Task: find the biaxial strain in the (110) plane at which the density of ScTaSi2O8 (I-4m2) reaches 5.503 g/cm³, within 0.005 g/cm³. Calculations use PBEsol in VASP 6.6.1. Calculations are restricted to the settings -0.75, 0, +0.75 and +1.5 %.

Run 1 at 0 %: 5.467 g/cm³. Status: the value is too low. It is known that stretching a crystal usually lowers its density. Setting −0.75 % lies on the side this indicates, and its result is 5.502 g/cm³. This is within tolerance of the target, and the search ends.